For SiO2 (rutile), the strain along [110] under uniaxial stress is sought at which its band gap comes to 5.15 eV, within 0.02 eV, by means of PBE calculations performed with Quantum ESPRESSO 7.5. Calculations are available only at -2, -1, 0, +1 and +2 %, so the answer can be given only in terms of these settings.

The first run, at 0 %, gives 5.08 eV.

With the value too low and only one point available, it is unclear which way the setting should move, so a further run is made at +2 %, where the result is 4.91 eV.

A linear estimate based on the last two runs puts the target near -0.8 %. Since the closest setting available is -1 %, the run is made there, with a result of 5.16 eV.

This falls within the tolerance around the target of 5.15 eV, so the search closes after three runs.